Pressure as a control parameter for the density of Li2FeOsN6 (R-3)

Aim of this experiment: find the pressure that brings the density of Li2FeOsN6 (R-3) to 6.6 g/cm³ (tolerance 0.1 g/cm³). Method: PBE, as implemented in VASP. For this question, only the settings 0, 4, 8 and 16 GPa are open to us in the runs.

The starting point is 0 GPa, with a result of 5.9 g/cm³. Known from physics: pressure raises the density. With the current value too low, the search moves to 4 GPa and obtains 6.1 g/cm³.

From a linear estimate through the two most recent runs, the target should lie at about 14.0 GPa. The next run is at 16 GPa, the nearest available setting, and gives 6.5 g/cm³. The result is within the tolerance, which completes the search. In total we made three runs.

The following table summarises the runs in the sequence in which they were performed.

| pressure (GPa) | density (g/cm³) |
|---|---|
| 0 | 5.9 |
| 4 | 6.1 |
| 16 | 6.5 |